Identifying which of the crystals that contain selenium meets a set maximum zone-centre phonon frequency without LO shift

Calculations with HSE06 in the unnamed plane-wave code were run on one candidate at a time to find which of 12 crystals that contain selenium had a maximum zone-centre phonon frequency without LO shift of 370.1 cm⁻¹, within 9.0 cm⁻¹. Earlier calculations had already given mean nearest-neighbour distance for every candidate. These values are listed below.

| candidate | structure | mean nearest-neighbour distance (Å) |
|---|---|---|
| HfSe2 | Pca2_1 | 2.6467 |
| ZnTlAsSe | R3m | 2.5317 |
| AlGaCu2Se4 | I-4 | 2.4166 |
| BaW2Se6 | C2/m | 2.5384 |
| Al2TeSeS | Cc | 2.3723 |
| P2SeO2 | I4/mmm | 2.1714 |
| AlCuSe2 | I-42d | 2.4134 |
| NbSe | NiAs type | 2.6218 |
| AlAuSe2 | I-42d | 2.4599 |
| Ga2Cu2Se3S | C2 | 2.3512 |
| LiGaSeS | I2_12_12_1 | 2.3628 |
| ZnInAsSe | R3m | 2.5107 |

Among crystals that contain selenium, a larger mean nearest-neighbour distance had mostly gone with a lower maximum zone-centre phonon frequency without LO shift in earlier results, and the choice was guided by this.

1. The search began with AlGaCu2Se4, whose maximum zone-centre phonon frequency without LO shift came out as 352.9 cm⁻¹.
2. Being too low, the value called for a crystal with a smaller mean nearest-neighbour distance. Al2TeSeS, at 2.3723 Å, was chosen and gave 462.3 cm⁻¹.
3. The last two results, joined by a straight line, suggested a mean nearest-neighbour distance of about 2.4096 Å. The next run was therefore for AlCuSe2, at 2.4134 Å, and gave 370.2 cm⁻¹.

This crystal met the tolerance, and the search ended with it. In total, three runs were made.